Among 9 crystals of space group C2/m, one with a minimum direct gap of 5.9 eV is sought. The tolerance is 0.2 eV. Candidates are calculated one after the other with G0W0@PBEsol in VASP. The crystal structures were relaxed beforehand with r2SCAN. The mean atomic mass of every candidate is already known. It is listed below.

```
candidate   mean atomic mass (u)
Si3GeO8                    23.74
TlCu7O4                    59.43
C                          12.01
AlGa2Ag3O6                 48.84
YAl3O6                     26.58
Sc2AlIn3N6                 45.45
Y2Ti2O7                    35.05
InCu7O4                    51.97
Si                         28.09
```

Earlier results for crystals of space group C2/m show a trend. Those with a higher mean atomic mass mostly have a smaller minimum direct gap. This guides the choice. The rule applies only to crystals of space group C2/m.

A first calculation for Si gives 1.0 eV. The result is below the target. So a crystal with a lower mean atomic mass comes next: C, at 12.01 u. It yields 5.9 eV. This is the crystal sought. The search is complete.